Using VASP 6.6.1 with PBEsol, we search for the share of As replaced by P at which GaIn5Sb3As3 (Pm) has a lattice parameter b of 4.3251 Å, to within 0.0060 Å. Runs can be done at 0, 33.3, 66.7 and 100 %, but not at any setting in between or beyond.

At 0 %, the first result is 4.4042 Å. Starting at one end of the range gave a value above what we want. From here the search can only go one way, so we try 66.7 %. The result is 4.3424 Å. A straight line through the last two runs reaches the target at about 85 %. The nearest available setting is 100 %, which gives 4.3136 Å. No setting hits the target. The target of 4.3251 Å lies between the results for 66.7 % and 100 %, which are neighbouring settings, but neither is close enough. The nearest is 100 % with 4.3136 Å. A straight line between the two results reaches the target at about 87 %.